Finding the pressure at which Sr2MoO4 (I4/mmm) reaches a target mean nearest-neighbour distance

We want the pressure at which Sr2MoO4 (I4/mmm) has a mean nearest-neighbour distance of 2.107 Å. A tolerance of 0.002 Å is allowed. The runs use PET-OMAD-S in UPET. The setting is limited to a fixed set. It can take 0, 2, 4 and 6 GPa, and nothing in between.

We start at 0 GPa. The result is 2.113 Å. So far the value is too high. Physics helps here: pressure usually brings the atoms closer together. The next run therefore uses 4 GPa and gives 2.094 Å. The linear estimate from the last two runs is about 1.3 GPa. We take 2 GPa, the closest available setting. The result is 2.103 Å. The neighbours 0 GPa and 2 GPa enclose the target of 2.107 Å. Still, neither result is within the tolerance. The best available setting is 2 GPa, with 2.103 Å. A linear estimate places the target at roughly 1.2 GPa.

The table lists all runs described above, in the order they were made.

\begin{tabular}{lr}
\hline
pressure (GPa) & mean nearest-neighbour distance (Å) \\
\hline
0 & 2.113 \\
4 & 2.094 \\
2 & 2.103 \\
\hline
\end{tabular}